The volume per atom of La2Ti3ZnO10 (I-4m2) as a function of biaxial strain in the (110) plane

At what biaxial strain in the (110) plane is the volume per atom of La2Ti3ZnO10 (I-4m2) equal to 12.75 Å³, within 0.02 Å³? We settle this with PBE calculations in VASP 6.6.1. In this set of calculations, runs are possible at -0.8, 0, +0.8 and +1.6 % and nowhere in between.

The first run, at -0.8 %, gives 12.51 Å³. So far the result is too low. We know that stretching a crystal usually gives it more volume. That points us to +0.8 %, and this run gives 12.76 Å³. So +0.8 % does it, with 12.76 Å³. That took two runs.